The density of LiCuCl2 (R-3m) is to be brought to 3.83 g/cm³, within 0.03 g/cm³, by varying the pressure. Each run is an r2SCAN+D3(BJ) calculation in the unnamed code. Runs are possible only at the following settings: 0, 3, 6, 9 and 12 GPa.

First run: 9 GPa, giving 4.14 g/cm³. The result so far is too high. As pressure raises the density, the search moves to 6 GPa, which yields 3.99 g/cm³. A linear estimate from the last two runs gives about 2.8 GPa. The next run uses the nearest setting, 3 GPa, and gives 3.82 g/cm³. This lies within the tolerance of the target, so no further run is needed. Total: three runs.